The task is to find which of 9 crystals of space group Cmm2 has a net spin moment per atom of 0.264 μB, to within 0.020 μB. We work through the candidates one by one. The calculations use PBEsol in the unnamed code.

Earlier calculations give the mean nearest-neighbour distance for each candidate. They are listed in the table below.

| candidate | mean nearest-neighbour distance (Å) |
|---|---|
| MnW | 2.4819 |
| TaNb2VO8 | 1.9959 |
| HfV2WO8 | 1.9371 |
| Zn3CrAs2Cl2 | 2.4269 |
| TiNb2VO8 | 1.9703 |
| KEuCu5Pd5 | 2.5910 |
| HfTi2VO8 | 1.9371 |
| Nb2VMoO8 | 1.9666 |
| Fe4Ni7Pt5 | 2.5263 |

For crystals of space group Cmm2, earlier results show that the mean nearest-neighbour distance and the net spin moment per atom mostly rise together. So a larger mean nearest-neighbour distance points to a larger net spin moment per atom. I chose candidates with this in mind. For TiNb2VO8, the first candidate, we get 0.243 μB. That value is too low. We move to a larger mean nearest-neighbour distance and take TaNb2VO8, whose mean nearest-neighbour distance is 1.9959 Å. The result is 0.262 μB. It meets the target within the tolerance. The search needed two runs to find this crystal.